Searching crystals that contain cadmium for a chosen density

Among 11 crystals that contain cadmium, we search for one whose density equals 5.701 g/cm³ to within 0.200 g/cm³. Each candidate is calculated in turn with revTPSS in VASP 6.6.1. We start from the mean atomic mass of the candidates, which is known and listed here.

\begin{tabular}{lr}
\hline
candidate & mean atomic mass (u) \\
\hline
CdSe (wurtzite) & 95.69 \\
Cd3TeSeS (Imm2) & 95.98 \\
CdSb (Pbca) & 117.09 \\
ZnCdTe2 (R3m) & 108.25 \\
Na6CdSn2 (C2/m) & 54.20 \\
CdCN2 (R-3m) & 38.11 \\
Cd3HgTe4 (P-43m) & 131.03 \\
Y2CdSe4 (P3m1) & 86.59 \\
CdPb4Te4Se (R3m) & 153.06 \\
ScCdAg2 (Heusler) & 93.28 \\
MgCdTe2 (P3m1) & 97.98 \\
\hline
\end{tabular}

Earlier results give a useful pointer here: among crystals that contain cadmium, those with a higher mean atomic mass tend, in most cases, to have a higher density as well. For Cd3HgTe4, the first candidate, the calculated density is 6.164 g/cm³. This is too high, so a crystal with a lower mean atomic mass is chosen next: CdSb, with a mean atomic mass of 117.09 u. It gives 6.785 g/cm³. The result for CdSb moved away from the target, against the rule of thumb, so the mean atomic mass is evidently not all that matters. The search continues. Since the value is too high, we move to a crystal with a lower mean atomic mass, namely CdSe at 95.69 u. Its result is 5.454 g/cm³. A straight line through the last two results puts the target at a mean atomic mass of about 99.66 u. Among the remaining candidates, MgCdTe2 comes nearest, at 97.98 u, and it gives 4.697 g/cm³. Against the guiding tendency, MgCdTe2 ends up further from the target, a reminder that the mean atomic mass is not all that counts. We carry on. Being below the target, this result leads us to ZnCdTe2, which has a higher mean atomic mass of 108.25 u. The calculation returns 5.663 g/cm³. This crystal is therefore the one being looked for, and the search stops.